**Searching among crystals of space group I4_1/amd for a chosen density**

The search covers 8 crystals of space group I4_1/amd. The target is a density of 11.1 g/cm³ with a tolerance of 0.5 g/cm³, and each candidate is calculated singly with PBEsol in the unnamed code.

The table below lists the candidates together with their mean atomic mass, which is already known.

```
candidate  mean atomic mass (u)
TiO2                      26.62
Ru                       101.07
Tl                       204.38
Te                       127.60
HfSiO4                    45.10
Ir                       192.22
Sn                       118.71
Os                       190.23
```

Among crystals of space group I4_1/amd, the mean atomic mass and the density mostly rise together, according to earlier results. The search uses this relation.

The first candidate is HfSiO4. Its density comes out as 7.0 g/cm³.

This result is too low. A crystal with a higher mean atomic mass is taken next. This is Ru, with a mean atomic mass of 101.07 u, and it gives 11.2 g/cm³.

With this result the sought crystal is found. The search is complete.